### Maximum zone-centre phonon frequency without LO shift across crystals of space group P3m1: progress toward a match

Which of 9 crystals of space group P3m1 has a maximum zone-centre phonon frequency without LO shift of 400.51 cm⁻¹, within 20.00 cm⁻¹? To answer this, we calculated the maximum zone-centre phonon frequency without LO shift of the candidates one at a time, with PET-MAD-S 1.6 in UPET.

The volume per atom of each candidate is known from earlier calculations and is listed in the table below.

| candidate | volume per atom (Å³) |
|---|---|
| MgZn2Cd3S6 | 22.9 |
| AlGa2As3 | 22.8 |
| GePbC2 | 15.1 |
| Zn2HgTe2Se | 28.8 |
| TaAlCN | 12.5 |
| Cd6TeSeS4 | 27.4 |
| Cd4Te2SeS | 30.9 |
| Zn8Se3S5 | 20.7 |
| ScGaIn2N4 | 14.2 |

Earlier results for crystals of space group P3m1 show that those with a larger volume per atom mostly have a lower maximum zone-centre phonon frequency without LO shift, and this was used to guide the choice of candidates.

The search opened with TaAlCN, which gave 772.19 cm⁻¹. This is too high, so we turned next to a crystal with a larger volume per atom, namely MgZn2Cd3S6, whose volume per atom is 22.9 Å³. It gave 400.42 cm⁻¹. With this result the sought crystal had been found, and no further candidates were examined.